### Search over share of B replaced by Al for a target volume per atom in BN (zinc blende)

For BN (zinc blende), runs with LDA in CP2K 2026.2 search for the share of B replaced by Al that brings the volume per atom to 9.0 Å³, within 0.2 Å³. Sampling is restricted to 0, 25, 50, 75 and 100 %, with nothing in between.

The search begins at 100 %, with a result of 10.2 Å³.

Too high: that was the outcome of the first run, made at the end of the available range. With the search now confined to one side, 75 % is tried next and gives 9.0 Å³. The target of 9.0 Å³ is met within the tolerance, and the search is complete after two runs.